## The refractive index of crystals that contain nitrogen: selecting a candidate with a desired value

The aim here is to identify, among 12 crystals that contain nitrogen, a crystal whose refractive index equals 1.672 within 0.040. Candidates are calculated one after another with PBE+D3(BJ) in VASP 6.6.1. Previous calculations supply the following values of the minimum direct gap for the candidates.

```
candidate,structure,minimum direct gap (eV)
SnPN3,Amm2,1.45
AgAsNF,R3m,1.43
LiH2N,P-42_1m,3.96
TiSnN2Cl2,Pmm2,1.41
AlB2PN2,Cm,1.90
NaAsNF,R3m,2.13
SiGeN2,R3m,2.18
HfNCl,R-3m,2.53
LiH2N,I-4,3.77
GaN,zinc blende,1.68
LiH2N,Fddd,3.56
HgH4C4N2Cl2,C2/m,2.42
```

Among crystals that contain nitrogen, a larger minimum direct gap has in earlier results mostly gone together with a lower refractive index. The search draws on this tendency.

For AlB2PN2, the first candidate, the calculation yields 2.430. Since the value exceeds the target, the next candidate should have a larger minimum direct gap. The choice falls on LiH2N (Fddd) (3.56 eV), which gives 1.677. This crystal thus satisfies the criterion, and the search ends here.